Here we have 11 crystals of space group P3m1 that contain iridium, and we look for one with an elastic constant C12 of 128.8 GPa, within 3.0 GPa. The elastic constant C12 is calculated for one candidate at a time with r2SCAN in the unnamed code. The table below lists the formation energy for each candidate, taken from earlier calculations.

| candidate | formation energy (eV/atom) |
|---|---|
| AlCuIr2 | -0.15 |
| AgRhIr2 | 0.15 |
| AlCuAgIr | -0.14 |
| Al3CuIr | -0.66 |
| Ag2RhIr | 0.17 |
| CuAgIrRu | 0.19 |
| CuAgRhIr | 0.16 |
| Al2RhIr | -0.37 |
| AlCuIr | -0.24 |
| Pt2RhIr | 0.04 |
| CuPtIrRu | 0.06 |

Earlier results tell us something useful about crystals of space group P3m1 that contain iridium: when the formation energy is higher, the elastic constant C12 is mostly higher as well. This guides which candidate we pick. The first candidate is CuPtIrRu, which gives 178.8 GPa. Since the result is too high, the next candidate should have a lower formation energy. We take Al2RhIr (-0.37 eV/atom) and get 107.6 GPa. A straight line through the last two results puts the target at a formation energy of about -0.24 eV/atom. Of the crystals left, AlCuIr comes nearest, with -0.24 eV/atom, and it gives 128.8 GPa. This crystal matches the target of 128.8 GPa, so we are done after three runs.